Among 13 crystals that contain gallium, we are looking for one with a maximum zone-centre phonon frequency without LO shift of 570.38 cm⁻¹, within 20.00 cm⁻¹. We compute the maximum zone-centre phonon frequency without LO shift for one crystal after another, using PET-MAD-S 1.6 in UPET. Each candidate's bulk modulus is already known from earlier calculations, and the table collects them:

| candidate | bulk modulus (GPa) |
|---|---|
| LiMg2GaS4 (I-42m) | 50.88 |
| Al3Ga4N7 (R3m) | 194.05 |
| AlGaHgSe4 (I-4) | 36.85 |
| GaAs (rock salt) | 81.85 |
| GaInSbAs (Pmm2) | 51.18 |
| BaSrGa8 (C2/m) | 49.56 |
| Al2Ga3InSb6 (Cm) | 47.73 |
| Ga3AsPN (P3m1) | 92.44 |
| Ga5SbAsP3 (R3m) | 67.92 |
| Al2GaAs3 (P3m1) | 67.13 |
| KMg2GaS4 (I-42m) | 42.01 |
| ScGaN2 (P3m1) | 154.16 |
| Y4GaN5 (R-3m) | 157.83 |

Earlier results for crystals that contain gallium show that those with a higher bulk modulus mostly have a higher maximum zone-centre phonon frequency without LO shift, and we use this to guide the choice.

The first candidate is GaInSbAs, which gives 225.60 cm⁻¹. With the value below the target, ScGaN2 is tried next for its higher bulk modulus of 154.16 GPa. The result is 643.63 cm⁻¹. The result exceeds the target. The next choice, Ga3AsPN, has a lower bulk modulus of 92.44 GPa and gives 587.23 cm⁻¹. This is the one, so we stop the search here.